Calculations with PBE in the unnamed plane-wave code serve to find the pressure at which the mean nearest-neighbour distance of Co2NiRhP2 (P-62m) equals 2.264 Å within 0.002 Å. No settings other than 0, 5, 10 and 15 GPa were accessible to the calculations.

Starting at 0 GPa, the result is 2.274 Å. It is known that pressure usually brings the atoms closer together. As the current value is too high, the next run uses 10 GPa and gives 2.252 Å. A linear estimate from the last two runs puts the target near 4.5 GPa. The closest setting available is 5 GPa, which gives 2.263 Å. This lies within the tolerance, and the search ends after three runs.